### Finding a crystal with a given effective hole mass among crystals that contain indium

We have 9 crystals that contain indium. We want one with an effective hole mass of 0.743 mₑ, give or take 0.010 mₑ. Each candidate is calculated separately with PBE+D3(BJ) in GPAW.

Before we start, let us look at what is known. Earlier calculations provide the band gap of each candidate. The table lists them.

| candidate | band gap (eV) |
|---|---|
| Ga3InSe4 (P1) | 0.662 |
| Al2GaIn3Se4S2 (Cm) | 1.000 |
| AlGa9In2Se12 (P31m) | 0.844 |
| GaInSeS (P6_3mc) | 0.594 |
| AlGa2In5Te3Se5 (Pm) | 0.313 |
| AlGa2InS4 (P3m1) | 1.050 |
| GaIn3Se4 (P1) | 0.775 |
| YInTe2Cl2 (Pc) | 1.613 |
| Al2In2Se3S (P3m1) | 1.024 |

We can use earlier results for crystals that contain indium. In these, a larger band gap usually comes with a larger effective hole mass. So the band gap helps us choose.

1. First we calculate AlGa9In2Se12. The result is 0.233 mₑ.
2. This result is too low. So we pick a crystal with a larger band gap. We choose YInTe2Cl2, whose band gap is 1.613 eV. It gives 0.747 mₑ.

This crystal fits. The search is over.